The aim is to find the pressure at which the mean nearest-neighbour distance of SnTe (rock salt) reaches 3.0779 Å, within 0.0050 Å. Calculations with PBEsol in Quantum ESPRESSO answer this. The available runs cover the settings 0, 1.5, 3 and 6 GPa. No other setting can be run.

A first calculation is made at 0 GPa. It yields 3.1372 Å.
It is known that pressure usually brings the atoms closer together. With the current value too high, this fixes the side on which the next setting lies. The run at 1.5 GPa gave 3.1056 Å.
A linear estimate from the last two results points to about 2.8 GPa. The run at 3 GPa, the closest available setting, gives 3.0781 Å.
This value is within the tolerance. The search ends after three runs.